The goal is a minimum direct gap of 1.16 eV for ZrS2 (CdI2 type), within 0.02 eV. The setting varied is the biaxial strain in the (0001) plane. Calculations use LDA in GPAW. Runs are possible only at the following settings: -2.4, -1.6, -0.8 and 0 %.

A first calculation is made at 0 %. It returns 1.28 eV. An extreme setting was used first. Its result is too high. This leaves the settings on one side only. The workflow selects -0.8 % from them and obtains 1.26 eV. The last step went in the right direction but not far enough. The next run goes further, to -1.6 %. It gives 1.19 eV. More change in the same direction is needed. The next run uses -2.4 %. It yields 1.11 eV. The results for the neighbouring settings -2.4 % and -1.6 % enclose the target of 1.16 eV. Both lie outside the tolerance. The workflow reports -1.6 % as the closest, with 1.19 eV. A straight line through the two results crosses the target at about -1.90 %.